Finding the pressure at which Zr3HfO8 (R-3m) has the wanted density

For Zr3HfO8 (R-3m), the task is to tune the pressure until the density is 7.371 g/cm³, within 0.010 g/cm³. Each setting is calculated with PBE in Quantum ESPRESSO. The setup allows runs at 0, 2.5, 5 and 7.5 GPa only, and nothing in between.

The first run, at 0 GPa, gives 7.219 g/cm³. Our current value was too low. Physics helps here: pressure raises the density. That fixes the side of the next setting, 5 GPa, and the run there gave 7.365 g/cm³. That meets the target of 7.371 g/cm³ within the tolerance, which ends the search after two runs.